Here we search for the biaxial strain in the (100) plane that gives Si3GeO8 (C2/m) a volume per atom of 8.589 Å³, within 0.007 Å³. Each run is a calculation with PBE in SIESTA. For this question, the runs are limited to -0.5, 0, +0.5 and +1 %. Other settings cannot be computed here.

At +1 %, the first calculation gives 8.632 Å³. The value so far is too high. Since stretching a crystal usually gives it more volume, the next run uses 0 %, and it gives 8.543 Å³. If we draw a straight line through the last two results, it hits the target at about +0.52 %. We run the nearest available setting, +0.5 %, and get 8.586 Å³. This result is within the tolerance, and we are done after three runs.

The runs described so far are gathered in the table below, from first to last.

| strain (%) | volume per atom (Å³) |
|---|---|
| 1 | 8.632 |
| 0 | 8.543 |
| 0.5 | 8.586 |